A target formation energy among crystals that contain aluminium

This search asks which of 15 crystals that contain aluminium reaches a formation energy of −1.551 eV/atom, within 0.100 eV/atom. We use MACE-MPA-0 in MACE and calculate one candidate at a time.

We begin with what earlier calculations tell us: the mean nearest-neighbour distance of every candidate, shown in the table below.

| candidate | structure | mean nearest-neighbour distance (Å) |
|---|---|---|
| AlCoAg | I4mm | 2.52 |
| AlGa7As8 | Pm | 2.48 |
| ScAl3In2N6 | P31m | 1.96 |
| Al2CuRh | P2/m | 2.56 |
| TiAlO3 | R3c | 1.90 |
| Al5SbP4 | I-4 | 2.41 |
| Y4AlN5 | R-3m | 2.36 |
| Al6AsN5 | Cm | 1.94 |
| YSc3Al2N6 | C2/m | 2.12 |
| Al3Sn | Pm-3n | 2.79 |
| BaAl2SnO6 | I-42m | 2.05 |
| Sc2Al | P6_3/mmc | 2.91 |
| LiAlTe2 | I-42d | 2.68 |
| Al4As3P | R3m | 2.44 |
| Ba2TaAlO6 | Fm-3m | 2.17 |

For crystals that contain aluminium, earlier results show that the mean nearest-neighbour distance and the formation energy mostly rise together, so that a larger mean nearest-neighbour distance goes with a higher formation energy. We used this trend to pick the next candidate.

First we calculate AlGa7As8, which gives −0.369 eV/atom.

Since we are above the target, we look for a smaller mean nearest-neighbour distance. For YSc3Al2N6 it is 2.12 Å, and the result is −1.520 eV/atom.

With −1.520 eV/atom, YSc3Al2N6 is a crystal that meets the target. That took two runs.